The question is at which pressure the volume per atom of WMoS4 (P-6m2) reaches 16.814 Å³, within 0.020 Å³. Calculations with SevenNet-0+D3(BJ) in SevenNet answer it. Runs can be carried out at 0, 0.5, 1 and 1.5 GPa and at no other settings.

The search starts at 0 GPa. The result is 17.169 Å³.

The current value is too high. From physics, pressure lowers the volume per atom. The search therefore moves to 1 GPa. This run gives 16.920 Å³.

By a linear estimate, the target lies at about 1.43 GPa. We take the nearest available setting, 1.5 GPa. The result is 16.818 Å³.

This is within the tolerance of the target. The search stops here.